Identification of a crystal with a target maximum zone-centre phonon frequency without LO shift among crystals that contain magnesium

The question to be answered is which of 15 crystals that contain magnesium has a maximum zone-centre phonon frequency without LO shift of 567 cm⁻¹, within 20 cm⁻¹. The maximum zone-centre phonon frequency without LO shift is calculated for one candidate at a time with SevenNet-0 in SevenNet. Earlier calculations provide the mean nearest-neighbour distance for every candidate, as given in the following table.

| candidate | structure | mean nearest-neighbour distance (Å) |
|---|---|---|
| La6MgInC2 | P4/mmm | 2.8425 |
| MgGeO3 | Pnma | 1.9486 |
| MgHfO3 | C2/m | 1.9711 |
| MgRu2 | cubic Laves | 2.7253 |
| Mg4Te2SeS | Pm | 2.5914 |
| MgZn2CdO4 | R3m | 2.0193 |
| LaLuMgO4 | I4mm | 2.0508 |
| Mg3CuO4 | P2/m | 2.1058 |
| MgNiCu | P3m1 | 2.5518 |
| Mg2GeSnO6 | R3 | 1.9792 |
| LiMg | CsCl type | 2.9706 |
| RbMgCuF4 | P4/mmm | 2.1753 |
| MgMn2Co | F-43m | 2.5992 |
| Mg3ZnO4 | Pm-3m | 2.1391 |
| Mg2TiCrO6 | P4/mmm | 2.0145 |

The selection is guided by earlier results for crystals that contain magnesium, in which a larger mean nearest-neighbour distance mostly accompanies a lower maximum zone-centre phonon frequency without LO shift.

The first candidate chosen is MgNiCu. Its maximum zone-centre phonon frequency without LO shift is calculated as 315 cm⁻¹. This is too low, so a crystal with a smaller mean nearest-neighbour distance is taken next: LaLuMgO4, whose mean nearest-neighbour distance is 2.0508 Å. It gives 759 cm⁻¹. Drawing a straight line through the two most recent results places the target near a mean nearest-neighbour distance of 2.2674 Å. The candidate closest to this is RbMgCuF4 (2.1753 Å), which yields 519 cm⁻¹. If the last two results are joined by a straight line, the target corresponds to a mean nearest-neighbour distance of roughly 2.1504 Å. Among those not yet calculated, Mg3ZnO4 (2.1391 Å) is nearest, and the result is 467 cm⁻¹. For Mg3ZnO4, the value departs from the target instead of approaching it, which shows that the mean nearest-neighbour distance is not the only factor. The search goes on. A value below the target calls for a crystal with a smaller mean nearest-neighbour distance. The choice falls on Mg3CuO4 (2.1058 Å), which yields 557 cm⁻¹. This meets the target: Mg3CuO4 gives 557 cm⁻¹.